Among 10 crystals that contain oxygen, which one has a density of 5.14 g/cm³, within 0.08 g/cm³? I find out with PBEsol calculations in the unnamed plane-wave code, one crystal at a time. The mean atomic mass of each candidate is already known and listed below.

| candidate | mean atomic mass (u) |
|---|---|
| NbV3O8 (Cmmm) | 31 |
| BaSrZrSnO6 (F-43m) | 53 |
| CsO2 (I4/mmm) | 55 |
| SiGe2PbO8 (Cmm2) | 42 |
| Zn5CdO6 (R32) | 45 |
| LaTaGe2O8 (I-4m2) | 49 |
| Ba2ScBiO6 (R-3) | 62 |
| Ca2ScBiO6 (R-3) | 43 |
| WO3 (R-3c) | 58 |
| LaWO4 (Cmmm) | 64 |

Earlier results for crystals that contain oxygen show that those with a higher mean atomic mass mostly have a higher density. I use this to choose the next candidate.

The first candidate is Ca2ScBiO6, and its density comes out as 5.44 g/cm³.

Since the value is too high, I move to SiGe2PbO8, whose mean atomic mass is lower at 42 u. The result is 6.98 g/cm³.

The rule of thumb fails for SiGe2PbO8, whose result moved away from the target. Clearly mean atomic mass does not decide everything. I continue. I need a lower value, so I go to a crystal with a lower mean atomic mass. For NbV3O8, with 31 u, I get 5.09 g/cm³.

So this crystal is the one I wanted, and I stop here.